At which biaxial strain in the (0001) plane does the minimum direct gap of Sn2SeS3 (P3m1) come to 1.26 eV, within 0.01 eV? I answered this with PBE+D3(BJ) calculations in GPAW. Runs can be done at -1, 0, +1 and +2 % and at no other setting.

The first run, at 0 %, gave 1.23 eV.

The value is too low, and one run alone does not show the direction. A second run at -1 % gave 1.26 eV. Since this lies within the tolerance, no further runs were needed. The search took two runs in total.